The pressure is varied until the maximum atomic spin moment of ZnCoPb2S4 (P4/mmm) comes to 1.349 μB, within 0.009 μB. The runs use PBEsol in the unnamed code. A run can be set up at 0, 1, 2 and 3 GPa, but not at any other setting.

Starting at 0 GPa, the calculation gives 1.417 μB. An end setting was tried first, and the value it gave lies above the target. The remaining candidates are therefore all on one side. 1 GPa is next and yields 1.353 μB. This result is close enough to the target, so no further run is needed.